This search goes through 10 crystals of space group P4/mmm, calculating one linear thermal expansion coefficient at 300 K at a time with PBEsol in Quantum ESPRESSO, until one comes within 1 ×10⁻⁶/K of 18 ×10⁻⁶/K.

Earlier calculations give the bulk modulus for every candidate, as shown in the following table.

```
candidate	bulk modulus (GPa)
K2IBr	13.90
ScAlIn2	73.20
Hf3TiN4	285.31
CaPbS2	61.07
TiAlN2	274.15
TaNbW2	259.81
AlCuRh2	218.53
CoRuSi2	255.49
CaPb	38.23
VRh	259.44
```

Earlier results for crystals of space group P4/mmm show that those with a higher bulk modulus mostly have a smaller linear thermal expansion coefficient at 300 K. We use this to guide the choice of the next candidate.

The search starts with K2IBr, which gives 42 ×10⁻⁶/K.

That is too high. Moving to a higher bulk modulus, we take CoRuSi2, whose bulk modulus is 255.49 GPa. Its result is 11 ×10⁻⁶/K.

Drawing a straight line through the previous two points, the target should be near a bulk modulus of 200.94 GPa. The nearest remaining candidate is AlCuRh2, at 218.53 GPa, which gives 9 ×10⁻⁶/K.

The result for AlCuRh2 went the wrong way, despite the rule of thumb. The bulk modulus alone does not settle the question, so we keep searching. Since the result is below the target, we look for a lower bulk modulus. ScAlIn2, at 73.20 GPa, gives 17 ×10⁻⁶/K.

With a result this close to 18 ×10⁻⁶/K, this crystal is the answer, found after four runs.